Reaching a chosen maximum zone-centre phonon frequency without LO shift in WMoSe4 (Pmma) by adjusting the biaxial strain in the (100) plane

This work finds, by PBE+D3(BJ) calculations with VASP 6.6.1, the biaxial strain in the (100) plane for which the maximum zone-centre phonon frequency without LO shift of WMoSe4 (Pmma) equals 338.18 cm⁻¹ to within 0.50 cm⁻¹. The accessible settings are limited to 0, +1, +2 and +3 %.

We start at +3 % and obtain 328.54 cm⁻¹. An initial calculation at the limit of the range gave a value below the target. Only settings in one direction are therefore left, and +2 % follows with 332.09 cm⁻¹.

The linear estimate from the last two runs is about +0.3 %. At 0 %, nearest to it, the result is 338.34 cm⁻¹. The result agrees with the target of 338.18 cm⁻¹ within the tolerance, and the search is complete.